## Crystals that contain fluorine and their densities: finding the one we needed

Here the task was to find, among 13 crystals that contain fluorine, a crystal with a density of 7.35 g/cm³ (tolerance 0.40 g/cm³). We worked through them one by one with PBE calculations in VASP 6.6.1.

We already had the mean atomic mass for each candidate, as the table below shows.

```
candidate	mean atomic mass (u)
ErAlF2 (P4/mmm)	58.06
ScF (P6/mmm)	31.98
HoAuF4 (I4/mmm)	72.98
HoHgF4 (P4/mmm)	73.59
YTe2F (P4/mmm)	90.78
Sc3SiF (P6_3/mmc)	36.39
Hf6F (P-31m)	155.71
CdF2 (rutile)	50.14
Cd3F (P4/mmm)	89.06
NaF (P-3m1)	20.99
LiBeF3 (cubic perovskite)	14.59
PtF2 (cubic Laves)	77.69
LiHF2 (R-3m)	11.49
```

Earlier results for crystals that contain fluorine showed that those with a higher mean atomic mass mostly had a higher density. We used that to guide the choice.

First up was PtF2. Its density was 11.42 g/cm³.

To bring the value down, the next pick had a lower mean atomic mass. It was ScF, whose mean atomic mass was 31.98 u, and the result was 2.65 g/cm³.

From the last two results, a straight line gave about 56.48 u as the mean atomic mass to aim for. Among the remaining crystals ErAlF2 was closest, at 58.06 u, and it gave 4.78 g/cm³.

Since the result was below the target, we moved to a higher mean atomic mass and took HoHgF4 (73.59 u), which gave 9.08 g/cm³.

Joining the last two results with a straight line, we put the target at a mean atomic mass of roughly 67.34 u. We took HoAuF4, the closest one left at 72.98 u, and got 7.45 g/cm³.

This was the crystal we wanted, so we stopped there.